# Screening crystals that contain potassium for a target formation energy

The task is to find, among 15 crystals that contain potassium, one whose formation energy is -0.73 eV/atom to within 0.10 eV/atom. Each candidate is calculated separately with PBEsol in Quantum ESPRESSO.

We begin from earlier calculations, which give the following volume per atom for the candidates.

```
candidate     structure  volume per atom (Å³)
KAl2TlCl8          Cmmm                25.461
K2ZnCdF6         P4/mmm                15.223
KBiS2              R-3m                26.586
KAlAgF5            Pmmm                15.026
RbK3H4            Pm-3m                22.846
K2InCuCl6         Fm-3m                24.598
KLaHf2S6         P4/mmm                23.668
K2TiBr2Cl4         Imm2                27.105
KLaO2              R-3m                18.203
K2NaLiTa4O12       Amm2                12.504
KLaTiO4          P4/nmm                13.954
KIn9Co2          P6/mmm                22.853
K3AuO             Pm-3m                27.765
K2SiO3           Cmc2_1                16.517
K4SeS              R-3m                34.423
```

Earlier results for crystals that contain potassium show that those with a larger volume per atom mostly have a higher formation energy. This guides the choice.

1. The first candidate is KLaHf2S6, with a formation energy of -1.65 eV/atom.
2. This is too low, so the next candidate should have a larger volume per atom: K3AuO, with 27.765 Å³. It gives -0.69 eV/atom.

This is the crystal we were looking for, so the search ends here.